**Selection of a crystal with a given density of states near the Fermi level from crystals that contain titanium**

Target: density of states near the Fermi level of 1.09 states/eV per atom, tolerance 0.03 states/eV per atom. Candidates: 11 crystals that contain titanium. Method: PBEsol. Program: the unnamed code. Calculations are made one candidate at a time.

The mean atomic mass of each candidate is already known and is listed below.

```json
[
  {"candidate": "Ti2Mo3", "structure": "R-3m", "mean atomic mass (u)": 76.7},
  {"candidate": "Ti2Ga3", "structure": "P4/m", "mean atomic mass (u)": 61.0},
  {"candidate": "Hf2TiNbN4", "structure": "I-4m2", "mean atomic mass (u)": 69.2},
  {"candidate": "TiAgPtRu", "structure": "F-43m", "mean atomic mass (u)": 113.0},
  {"candidate": "HfTi3CN3", "structure": "R3m", "mean atomic mass (u)": 47.0},
  {"candidate": "Ti3Ir", "structure": "Pm-3n", "mean atomic mass (u)": 84.0},
  {"candidate": "TiPd", "structure": "P2_1/m", "mean atomic mass (u)": 77.1},
  {"candidate": "TiP", "structure": "P6_3/mmc", "mean atomic mass (u)": 39.4},
  {"candidate": "HfTiB2", "structure": "Pmn2_1", "mean atomic mass (u)": 62.0},
  {"candidate": "TiWC", "structure": "P3m1", "mean atomic mass (u)": 81.2},
  {"candidate": "TiZnNi2", "structure": "Heusler", "mean atomic mass (u)": 57.7}
]
```

For crystals that contain titanium, earlier results indicate that mean atomic mass and density of states near the Fermi level mostly rise together: a higher mean atomic mass goes with a higher density of states near the Fermi level. This relation is used to select candidates.

The first candidate is HfTi3CN3. Its density of states near the Fermi level is 0.34 states/eV per atom.

The value is too low. TiWC, with its higher mean atomic mass of 81.2 u, is calculated next and yields 0.34 states/eV per atom.

Below target. Selecting a higher mean atomic mass: TiAgPtRu, mean atomic mass 113.0 u, result 1.07 states/eV per atom.

The result agrees with the target of 1.09 states/eV per atom within the tolerance. This crystal is therefore the one sought, found after three runs.